Matching the mean nearest-neighbour distance of W4Se5S3 (Cm) to a target by changing the biaxial strain in the (100) plane

We search for the biaxial strain in the (100) plane that brings the mean nearest-neighbour distance of W4Se5S3 (Cm) to 2.4364 Å ± 0.0010 Å. All runs use GFN1-xTB in tblite. Calculations can be done at -3.6, -2.4, -1.2 and 0 % only.

The search begins at 0 %, which gives 2.4563 Å. The last result is too high, and stretching a crystal usually moves its atoms apart. The next setting is -2.4 %. It yields 2.4426 Å. A straight line through the last two runs reaches the target at about -3.5 %. The nearest available setting is -3.6 %. It gives 2.4368 Å. This is within the tolerance, so the search ends.